The question here is at which share of Sn replaced by Sb the density of states near the Fermi level of SiGe5Sn4 (Imm2) reaches 0.13 states/eV per atom, within 0.01 states/eV per atom. We answer it with PW91 calculations in VASP. The geometries used here come from an earlier relaxation with r2SCAN. Runs can be done at 0, 5, 12.5 and 25 %, but not at any setting in between or beyond.

The first run, at 25 %, gives 0.26 states/eV per atom. The first run used the setting at one end of the range, and its value came out too high. That leaves only settings on one side, so the next run uses 5 %. It gives 0.13 states/eV per atom. That meets the target of 0.13 states/eV per atom. The search is complete after two runs.